Target: an in-plane stress of 1.19 GPa ± 0.30 GPa for Si3Ge5 (Pmm2), by adjusting the biaxial strain in the (100) plane. Calculations: PBEsol, GPAW 26.7.0. Settings available for runs: -1.5, -0.75, +0.75 and +1.5 %. Intermediate values are not covered.

The first run, at -1.5 %, gives -2.73 GPa.

So far the result is too low. It is known that more stretching needs more tensile stress, so -0.75 % is the next setting to try. It gives -1.35 GPa.

A straight line through the two latest runs hits the target near +0.63 %, so the next run is at +0.75 %. It gives 1.30 GPa.

That is close enough to the target of 1.19 GPa, and no further runs are needed.